Finding the biaxial strain in the (001) plane that gives GaIn3Sb2As2 (Fmm2) a chosen in-plane stress

The in-plane stress of GaIn3Sb2As2 (Fmm2) is to reach -1.1 GPa within 0.1 GPa. The biaxial strain in the (001) plane needed is found by calculations with PBEsol in GPAW. Of all settings, only -1.5, -0.75, +0.75 and +1.5 % can be used for runs.

Run 1 at +1.5 %: 1.0 GPa.

As more stretching needs more tensile stress, a value that is too high points to -0.75 %. That run gives -0.6 GPa.

A straight line through the last two results points to about -1.45 %. The nearest setting, -1.5 %, gives -1.2 GPa.

That matches -1.1 GPa within tolerance, and the search stops here, after three runs.